Calculations with LDA (Quantum ESPRESSO 7.5) were run on one candidate after the other to find which of 9 crystals of space group Cmmm has a mean nearest-neighbour distance of 2.67 Å, with a tolerance of 0.02 Å.

Already available for all candidates is the mean atomic mass, as listed here.

\begin{tabular}{lr}
\hline
candidate & mean atomic mass (u) \\
\hline
NbMo3 & 95.2 \\
NbWO4 & 56.8 \\
ZrHfCo4Si4 & 61.8 \\
ZrGeO4 & 38.0 \\
TiSiO4 & 23.3 \\
TaRuO4 & 57.7 \\
AlWS4 & 56.5 \\
ScZrNi4Si4 & 48.3 \\
ScAlGa2N4 & 33.4 \\
\hline
\end{tabular}

In earlier results for crystals of space group Cmmm, a higher mean atomic mass usually came with a larger mean nearest-neighbour distance. Candidates were selected with this in mind.

To begin, ScAlGa2N4 is taken, giving a mean nearest-neighbour distance of 2.06 Å. Below target. Next is NbMo3, chosen for its higher mean atomic mass (95.2 u), with the result 2.68 Å. This crystal is therefore the one sought, and the search ends here.